Search over 8 crystals of space group P-4m2 for a bulk modulus of 84.1 GPa, within 5.0 GPa. One r2SCAN+rVV10 calculation per candidate, run in VASP. Each candidate's volume per atom is already known from earlier calculations, as listed below.

| candidate | volume per atom (Å³) |
|---|---|
| SiGe3 | 22.0 |
| HfSiC2 | 13.0 |
| Cd2SeS | 26.8 |
| TiSiC2 | 11.7 |
| Mg2SeS | 24.1 |
| SiGeSn2 | 27.8 |
| Si3Ge | 20.6 |
| InAlSb2 | 31.9 |

Among crystals of space group P-4m2, a larger volume per atom has mostly gone with a lower bulk modulus in earlier results. The search uses this to pick candidates.

Run 1, HfSiC2: 181.1 GPa. To bring the value down, Mg2SeS is chosen for its larger volume per atom (24.1 Å³). Result: 56.7 GPa. From the last two results on a straight line, the target lies at about 21.7 Å³ in volume per atom. The run on SiGe3 (22.0 Å³) gives 82.0 GPa. This crystal matches the target within the tolerance, which ends the search after three runs.